**Biaxial strain in the (10-10) plane as a means of setting the density of AlBAsN (R3m)**

Using Quantum ESPRESSO and PBEsol, a series of runs was performed on AlBAsN (R3m) to locate the biaxial strain in the (10-10) plane at which its density equals 4.189 g/cm³ within 0.008 g/cm³. Calculations are available only at 0, +0.8, +1.6 and +2.4 %.

At 0 %, the initial calculation yields 4.243 g/cm³.

The result up to this point is too high. Given that stretching a crystal usually lowers its density, the setting +1.6 % is taken next, and it gives 4.136 g/cm³.

According to a straight line through the last two values, the target should be met at roughly +0.81 %. The run at +0.8 %, the nearest setting available, gives 4.189 g/cm³.

This result is close enough to the target, within the stated tolerance, and the search ends at this point.

The table below lists each run described above, in the sequence in which it was performed.

\begin{tabular}{lr}
\hline
strain (\%) & density (g/cm³) \\
\hline
0 & 4.243 \\
1.6 & 4.136 \\
0.8 & 4.189 \\
\hline
\end{tabular}